**A search among films with (11-20) faces for a specified electron affinity**

Which of 9 films with (11-20) faces has an electron affinity of 2.982 eV, within 0.060 eV? The electron affinity is calculated for one candidate at a time with r2SCAN in VASP. All calculations start from geometries previously relaxed with PBE.

For each candidate, the band gap has already been calculated. These values are as follows.

```
candidate,crystal structure,film,band gap (eV)
Si2Ge3Sn(11-20),P3m1,"4.1 Å, H-capped",2.22
MgCdS2(11-20),P3m1,8.2 Å,2.93
BeTe(11-20),wurtzite,16.0 Å,2.58
KYS2(11-20),R-3m,6.1 Å,2.19
Al2Ga2InAs5(11-20),R3m,6.2 Å,0.63
InAlN2(11-20),P3m1,10.0 Å,1.30
Cd2SeS(11-20),R-3m,4.0 Å,1.38
GaIn2SbP2(11-20),P3m1,8.5 Å,1.17
Ga2AsN(11-20),P3m1,7.3 Å,0.76
```

The selection is guided by a trend seen in earlier results for films with (11-20) faces: those with a larger band gap tend to have a smaller electron affinity.

BeTe(11-20) is calculated first. Its electron affinity is 2.889 eV. Since the value falls short of the target, the next candidate has a smaller band gap. This is Si2Ge3Sn(11-20) (2.22 eV), which yields 2.958 eV. Since the value is sufficiently close to the target of 2.982 eV, this is the crystal that was being looked for. The search required two runs.